### Which share of P replaced by N gives TaNbP2 (Imm2) the lattice parameter a we want

This search looks for the share of P replaced by N that gives TaNbP2 (Imm2) a lattice parameter a of 4.6244 Å, within 0.0300 Å. All runs use PET-MAD-S 1.6 in UPET. Runs can only be done at the following settings: 0, 25, 50, 75 and 100 %.

The first run, at 25 %, gives 4.5671 Å. The value is too low, but one run does not show the direction. We try 75 % next and get 4.2558 Å.

Since that went the wrong way, the next run is at 0 %, on the opposite side. It gives 4.7157 Å. The search ends without a match. The target of 4.6244 Å lies between the results for 0 % and 25 %, which are neighbouring settings, but neither result is within the tolerance. The closest is 25 % with 4.5671 Å. A straight line between the two results would reach the target at about 15 %.